# Finding the biaxial strain in the (0001) plane that gives AlGa5As6 (R3) a chosen density

Which biaxial strain in the (0001) plane gives AlGa5As6 (R3) a density of 4.77 g/cm³, within 0.01 g/cm³? We answer this with PBE calculations in GPAW 26.7.0. Runs are available at 0, +1.2, +2.4 and +3.6 % and at no other setting, so the answer must be one of these.

At +3.6 %, our first run yields 4.51 g/cm³. The last value is too low, and stretching a crystal usually lowers its density. So we step to +2.4 %, where the calculation returns 4.59 g/cm³. A linear estimate from the last two runs points to about -0.3 %. We run at 0 %, the closest setting we have, and get 4.78 g/cm³. With this value inside the tolerance, the search is complete after three runs.